# WSeS (R3m): minimum direct gap against biaxial strain in the (0001) plane

The minimum direct gap of WSeS (R3m) should come to 1.74 eV, within 0.02 eV. Runs with PBE in PySCF 2.15.1 search for the biaxial strain in the (0001) plane that gives it. Before these calculations, the crystal structures had been relaxed with PBE+D3(BJ). Calculations can be done at -0.75, 0, +0.75 and +1.5 % and at no other settings.

A first run at 0 % yields 1.83 eV. That is too high, and one run does not show which way to go, so a second run follows at +1.5 %: 1.63 eV.

A straight line through the two latest runs hits the target at about +0.68 %. At +0.75 %, the nearest available setting, the result is 1.73 eV. The target, 1.74 eV, is reached within tolerance, so the search ends here after three runs.